At which strain along [100] under uniaxial stress does the volume per atom of Al3Ga3AsP5 (Pmm2) reach 20.886 Å³, within 0.010 Å³? This is answered here by calculations with PET-MAD-S 1.6 in UPET. Calculations are available only at the following settings: -1, -0.5, 0, +0.5 and +1 %.

Run one is made at -0.5 %. It gives 20.727 Å³. Because stretching a crystal usually gives it more volume, a result that is too low tells us which side to search on. The next run uses +0.5 % and gives 20.838 Å³. Drawing a straight line through the last two points gives about +0.93 % for the target. The nearest setting we can use is +1 %. It gives 20.892 Å³. This is close enough to 20.886 Å³ to stop, after three runs in total.